Among 11 crystals that contain gallium, we look for a formation energy of -0.90 eV/atom, give or take 0.04 eV/atom. The candidates are calculated one after another using PET-MAD-S 1.6 in UPET. For each candidate, the mean nearest-neighbour distance is known from earlier calculations and appears below.

```
candidate    structure  mean nearest-neighbour distance (Å)
Al2Ga2InN5         R3m                                 1.93
GaIn3P4           Pmmm                                 2.72
Ga3InN4           C2/m                                 2.09
GaInN2           P-4m2                                 2.02
GaAlSb2           P3m1                                 2.67
Ga2BSb3             Cc                                 2.41
Al2Ga3Sb3N2       Imm2                                 2.16
GaAlN2            P3m1                                 1.91
Al5GaSb4As2         Pm                                 2.54
AlGa3In4N8         P-4                                 1.99
Ga5GePb2          P3m1                                 2.63
```

For crystals that contain gallium, earlier results suggest a simple guide: a larger mean nearest-neighbour distance usually comes with a higher formation energy.

Our first calculation is for GaInN2, and it gives a formation energy of -0.34 eV/atom. Since the result is above the target, we pick a crystal with a smaller mean nearest-neighbour distance, namely GaAlN2 (1.91 Å). It gives -1.16 eV/atom. Linear estimate from the last two results: a mean nearest-neighbour distance of about 1.94 Å. The nearest remaining candidate is Al2Ga2InN5, with 1.93 Å, and it gives -0.88 eV/atom. This is close enough, so the search ends with this crystal after three runs.